## Searching among films with (010) faces that contain sulfur for a given ionisation energy

The task is to find which of 13 films with (010) faces that contain sulfur has an ionisation energy of 5.355 eV, within 0.080 eV. The ionisation energy is calculated for one candidate at a time, with HSE06@PBE in GPAW. The calculations use crystal structures that had already been relaxed with another method, PBEsol.

Earlier calculations provide the band gap for each of the candidates, which we collect in the table below.

```
candidate         crystal structure    film  band gap (eV)
SrSO3(010)                   P2_1/m   7.9 Å           5.32
MgCd3Se2S2(010)                  Cm   4.2 Å           3.19
ZnPbS2(010)                      Cm   3.7 Å           3.51
AlGaS3(010)                    C2/m   3.6 Å           2.55
Ga2S3(010)                       Cc   9.6 Å           2.97
Pb6SeS5(010)                   C2/m  12.6 Å           1.44
Cs2RbKS6(010)                    Cm  11.4 Å           2.53
AgBi2S3Br(010)               P2_1/m  10.0 Å           2.04
Cd3TeSeS(010)                    Cm   6.5 Å           2.37
GeSnS2(010)                      Cm   3.9 Å           1.78
Li3AuS2(010)                   Ibam  11.2 Å           2.81
Bi2Sb2Te3S3(010)                 Cm   4.1 Å           2.08
GaInS3(010)                      Cc  10.0 Å           1.46
```

Since earlier results for films with (010) faces that contain sulfur show that a larger band gap mostly comes with a higher ionisation energy, we choose the next candidate with this in mind. We start with Pb6SeS5(010) and obtain an ionisation energy of 4.811 eV. The result is too low, so we pick Bi2Sb2Te3S3(010), which has a larger band gap of 2.08 eV. Its calculation gives 5.375 eV. The search is thus finished after two runs, since this crystal is the one we set out to find.